We search 12 crystals of space group P2/m for a longitudinal speed of sound of 7.72 km/s, with a tolerance of 0.10 km/s. Candidates are calculated one by one using r2SCAN in the unnamed plane-wave code. Known values of the mean nearest-neighbour distance from earlier calculations are given for all candidates in the table below.

| candidate | mean nearest-neighbour distance (Å) |
|---|---|
| TiSi3O8 | 1.795 |
| NaScZn4P4 | 2.454 |
| FeRuTe4 | 2.581 |
| FeRuSe4 | 2.396 |
| HfVMo2 | 2.671 |
| Si3Ge | 2.364 |
| Al5Co | 2.595 |
| TiMo3 | 2.671 |
| SiGeSn2O8 | 1.876 |
| ZrVMo2 | 2.672 |
| Mg3ZnO4 | 2.101 |
| FeRuS4 | 2.248 |

For crystals of space group P2/m, earlier results link a larger mean nearest-neighbour distance to a lower longitudinal speed of sound in most cases. The choice of candidates follows this rule.

1. First we calculate Al5Co: the longitudinal speed of sound is 7.53 km/s.
2. This is too low, so the next candidate has a smaller mean nearest-neighbour distance: FeRuTe4, with 2.581 Å. It gives 4.99 km/s.
3. The rule of thumb fails for FeRuTe4, whose result moved away from the target. Since the mean nearest-neighbour distance is not the only factor, we keep searching. Since the value is below the target, the next choice is Mg3ZnO4, whose mean nearest-neighbour distance is smaller at 2.101 Å. The result is 8.57 km/s.
4. A straight line through the last two results puts the target at a mean nearest-neighbour distance of about 2.215 Å. Of those left, FeRuS4 comes nearest (2.248 Å), and it gives 7.73 km/s.

This crystal is the one that was looked for, and the search ends.